We look for the biaxial strain in the (0001) plane at which Zn4CdS5 (P3m1) has a minimum direct gap of 1.71 eV, within 0.01 eV. The runs use PBE in SIESTA. Geometries were taken from an earlier relaxation with r2SCAN. We can only run the calculations at -2, -1, 0, +1 and +2 %.

A first calculation at 0 % returns 1.66 eV. The result is below the target. A single run cannot tell the direction, so the next one is at −1 %. It gives 1.60 eV. From the last two runs, a straight line hits the target at roughly +0.8 %. At +1 %, the closest setting, the result is 1.71 eV. This lies within the tolerance of the target. The search took three runs.